Finding the biaxial strain in the (111) plane that gives FeNi3 (Cu3Au type) a chosen density

At which biaxial strain in the (111) plane does the density of FeNi3 (Cu3Au type) reach 8.465 g/cm³, within 0.020 g/cm³? This is answered by calculations with MACE-MPA-0 in MACE. Calculations are available only at the following settings: 0, +1.5, +3 and +4.5 %.

Starting at 0 %, the result is 8.627 g/cm³. The value so far is too high. Since stretching a crystal usually lowers its density, the next run moves to +1.5 %, which gives 8.454 g/cm³. This value satisfies the tolerance, so the protocol stops at this point. Interpolation between the calculated points suggests that 8.465 g/cm³ is met exactly at about +1.40 %.